### Finding the biaxial strain in the (001) plane that gives SnO (Pmn2_1) a target minimum direct gap

We search for the biaxial strain in the (001) plane that sets the minimum direct gap of SnO (Pmn2_1) to 2.20 eV within 0.02 eV. Each run uses r2SCAN in the unnamed plane-wave code. The geometries come from an earlier relaxation with r2SCAN+rVV10. Calculations are available only at -2, -1, 0, +1 and +2 %.

At 0 %, the first calculation yields 2.39 eV. This value is too high. One run does not show the direction, so we try -1 %. It gives 2.28 eV.

A straight line through the last two runs reaches the target near -1.7 %. The nearest available setting is -2 %. It gives 2.16 eV. Between -2 % and -1 %, two neighbouring settings, the result passes the target of 2.20 eV. Both results lie outside the tolerance. With 2.16 eV, -2 % is the closer of the two. The target would be reached at roughly -1.7 % on a straight line.